Finding the pressure that gives Cs2PbO3 (Cmc2_1) the wanted electronic permittivity

The task is to find out at which pressure the electronic permittivity of Cs2PbO3 (Cmc2_1) equals 4.15, within 0.01, using calculations with PBEsol in VASP. For this question, the runs are limited to 0, 1, 2 and 4 GPa. Other settings cannot be computed here.

The calculation at 1 GPa comes first and gives 4.11. We are below the target, and one run is not enough to know the direction. So the next run is at 4 GPa, and it gives 4.21. If we draw a straight line through the last two results, it hits the target at about 2.2 GPa. We run the nearest available setting, 2 GPa, and get 4.15. This falls within the tolerance, so the search is finished.